**Finding the strain along [010] under uniaxial stress that gives BaSrTi2O6 (Pm) the wanted volume per atom**

I looked for the strain along [010] under uniaxial stress that brings the volume per atom of BaSrTi2O6 (Pm) to 12.309 Å³, within 0.005 Å³, using PET-OMAD-S in UPET. Keep in mind that runs are only possible at 0, +0.75, +1.5 and +2.25 %, so the answer has to be one of those settings.

Starting at 0 %, the result is 12.261 Å³. The value so far is too low. Since stretching a crystal usually gives it more volume, the next setting to try is +0.75 %, which gave 12.286 Å³.

The linear estimate from the last two runs is about +1.44 %. I used the nearest available setting, +1.5 %, and got 12.312 Å³. That meets the target: +1.5 % gives 12.312 Å³, against 12.309 Å³, after three runs.